Here is a search problem. For Cu2HgSnSe4 (I-42m), at which biaxial strain in the (001) plane does the mean nearest-neighbour distance come to 2.4700 Å within 0.0010 Å? The runs use PBEsol in GPAW. Only the settings -1.2, 0, +1.2 and +2.4 % are open to us, so we work with these.

The first run, at 0 %, gives 2.4550 Å. The value so far is too low. Since stretching a crystal usually moves its atoms apart, the next setting should be +2.4 %. It gives 2.4703 Å. This meets the target of 2.4700 Å within the tolerance, which took two runs in all.